Among crystals that contain germanium: which crystal has the Grüneisen parameter we need

We look for a Grüneisen parameter of 0.50, within 0.04, among 11 crystals that contain germanium. The Grüneisen parameter is calculated with PBEsol in VASP, one candidate at a time.

From earlier calculations, each candidate has a known formation energy. The table collects them.

| candidate | structure | formation energy (eV/atom) |
|---|---|---|
| ZnGeP2 | I-42d | -0.21 |
| SrNi2Ge2 | I4/mmm | -0.55 |
| CaCo2Ge2 | I4/mmm | -0.52 |
| Ca3GeN | Pm-3m | -0.81 |
| SiGe | Imm2 | 0.01 |
| Ti2NiPtGe2 | P-4m2 | -0.80 |
| Si3Ge | P3m1 | 0.01 |
| MgGeAs2 | I-42d | -0.23 |
| Ca3Ga3Ge2SnH3 | R3 | -0.46 |
| Li2ZnGe | F-43m | -0.34 |
| Sr3Ga3SiGe2H3 | R3 | -0.51 |

Earlier results for crystals that contain germanium show that those with a higher formation energy mostly have a smaller Grüneisen parameter. We use this to guide the choice.

First up is Sr3Ga3SiGe2H3, with a Grüneisen parameter of 1.21.

We are above the target. So we look for a higher formation energy. ZnGeP2, at -0.21 eV/atom, gives 0.72.

That is too high. So next we pick a crystal with a higher formation energy: SiGe, at 0.01 eV/atom. It gives 0.52.

It meets the target within the tolerance. We have found our crystal.